Looking through crystals that contain selenium for the required density

I have 10 crystals that contain selenium to choose from, and I want one with a density of 10.0 g/cm³ within 0.1 g/cm³. I compute the density for one candidate at a time, with PBE in VASP. The mean atomic mass of each candidate is already known and is listed below.

| candidate | structure | mean atomic mass (u) |
|---|---|---|
| HfNbSe4 | P-6m2 | 97.88 |
| Pd3PtSe8 | P-3m1 | 95.51 |
| CsTlSe2 | P6_3/mmc | 123.81 |
| Sb2Se3 | Cmmm | 96.09 |
| Ga3Se | Cu3Au type | 72.03 |
| ZrHfSe4 | I-42m | 97.60 |
| AgSn2SeI3 | P1 | 114.99 |
| PbSe | I4mm | 143.09 |
| PtTeSe3 | P4mm | 111.92 |
| Hg2Se | R-3m | 160.05 |

Among crystals that contain selenium, earlier results show that a higher mean atomic mass mostly goes with a higher density. I let this guide which candidate to try.

The first calculation, for CsTlSe2, gives 6.1 g/cm³. Since the result is too low, I moved to Hg2Se, whose mean atomic mass is higher at 160.05 u. The result is 10.0 g/cm³. This is the crystal I was looking for, so the search ends after two runs.